At which share of Se replaced by S does the mean nearest-neighbour distance of WMoSe4 (single layer) reach 2.44 Å, within 0.01 Å? We answer this with PBEsol calculations in CP2K 2026.2. Only the settings 0, 25, 50, 75 and 100 % are available for runs.

The first run, at 75 %, gives 2.42 Å. Too low, but a single point does not tell the direction. The second run, at 25 %, gives 2.46 Å. The linear estimate from the last two runs is about 50 %. We use the closest setting, 50 %, and get 2.44 Å. This falls within the tolerance. The search is complete after three runs.

The following table summarizes every run in the order in which it was performed.

| share replaced (%) | mean nearest-neighbour distance (Å) |
|---|---|
| 75 | 2.42 |
| 25 | 2.46 |
| 50 | 2.44 |